Aim of this series: pick out, from 11 crystals that contain cadmium, a crystal with a mean nearest-neighbour distance of 2.37 Å within 0.03 Å, calculating one candidate at a time with RPBE in VASP 6.6.1.

The table gives the known mean atomic mass of every candidate.

| candidate | mean atomic mass (u) |
|---|---|
| CdF2 (fluorite) | 50 |
| CdS (P6_3mc) | 72 |
| Ti2CdN2 (P4mm) | 47 |
| Mg2CdO3 (P3m1) | 35 |
| BeCdSn2P4 (I-4) | 60 |
| CdGeBiN (P3m1) | 102 |
| CdCuS2 (P-4m2) | 60 |
| HgCdSe2 (P3m1) | 118 |
| Zn2CdO3 (P3m1) | 49 |
| CaCd (CsCl type) | 76 |
| Mg2CdHgSe4 (Pmm2) | 85 |

Earlier results for crystals that contain cadmium showed that those with a higher mean atomic mass mostly had a larger mean nearest-neighbour distance. This guided the choice of candidates.

1. The first crystal calculated was Mg2CdO3, with a result of 2.04 Å.
2. The last result was below the target. Next was CdCuS2, chosen for its higher mean atomic mass of 60 u, and it gave 2.39 Å.

Its result lay within the tolerance, so this was the crystal looked for. The search ended after two runs.